## Matching the maximum zone-centre phonon frequency without LO shift of TaS2 (single layer) to a target value through the biaxial strain in its plane

Calculations with PBE in CP2K 2026.2 are used to find the biaxial strain in its plane at which TaS2 (single layer) has a maximum zone-centre phonon frequency without LO shift of 393.5 cm⁻¹, to within 0.5 cm⁻¹. Calculations are available for -2, -1, 0, +1 and +2 % only.

Starting at 0 %, a value of 388.1 cm⁻¹ is obtained. Too low a value is obtained, so a second run is made at −1 % to establish the direction. The result is 390.7 cm⁻¹. A linear estimate from the last two runs places the target at about −2.1 %, so the nearest available setting, −2 %, is used. It gives 393.3 cm⁻¹. The target of 393.5 cm⁻¹ is met within the tolerance, and the search is stopped.